Target formation energy: a search among crystals of four elements

This memo tracks a search through 9 crystals of four elements for a formation energy of −2.884 eV/atom, within 0.100 eV/atom. Each candidate is run separately with PBEsol in GPAW. Each candidate's mean atomic mass is known beforehand and is listed here.

```
candidate,structure,mean atomic mass (u)
CdGeCS,Pmm2,57.28
Fe3CoNi6Pt2,Pm,80.73
La2YNbO7,Ama2,51.97
In2CuAsS2,I-4m2,72.04
CdHgTeS,R3m,118.16
KTiSeO,Pmm2,45.48
Zr2TiSnO8,C222,39.75
MnFeCoNi,Pmmm,57.10
ZrTi2VSi4,Pmmm,43.78
```

Within crystals of four elements, the formation energy is mostly higher when the mean atomic mass is higher, based on earlier results. We lean on that here.

Starting with Fe3CoNi6Pt2, we get a formation energy of −0.082 eV/atom. Too high. Next is Zr2TiSnO8, whose mean atomic mass is lower at 39.75 u, and it gives −2.928 eV/atom. This crystal fits the requirement, which wraps up the search after two runs.